Calculations with PBE in VASP 6.6.1 determine at which biaxial strain in the (0001) plane the Fermi velocity of TaVSiC (R3m) reaches 3.56 ×10⁵ m/s within 0.01 ×10⁵ m/s. Runs exist for -1.2, 0, +1.2 and +2.4 % and for no other setting.

The first run, at 0 %, gives 3.46 ×10⁵ m/s. The result is below the target. To find the direction, a second run is made at +1.2 %, which gives 3.56 ×10⁵ m/s. This meets the target within tolerance, which ends the search.